## Determination of the biaxial strain in the (100) plane at which ScGe (Cmcm) attains a specified density

The task is to find the biaxial strain in the (100) plane at which ScGe (Cmcm) has a density of 5.305 g/cm³, to within 0.007 g/cm³. The answer is sought through PBEsol calculations in GPAW. The settings open to calculation are restricted to -1, -0.5, 0, +0.5 and +1 %.

A first run at 0 % gives 5.253 g/cm³. The value so far is too low. Since stretching a crystal usually lowers its density, the next setting is -0.5 %, which gives 5.286 g/cm³. From the last two runs, a linear estimate puts the target at about -0.79 %. At -1 %, the nearest setting to this, the result is 5.319 g/cm³. Between the adjacent settings -1 % and -0.5 % the result passes through the target of 5.305 g/cm³, but neither value is within the tolerance. The best available is -1 %, at 5.319 g/cm³. By linear interpolation the target would be reached at about -0.79 %.

Table of runs, in order of execution:

| strain (%) | density (g/cm³) |
|---|---|
| 0 | 5.253 |
| -0.5 | 5.286 |
| -1 | 5.319 |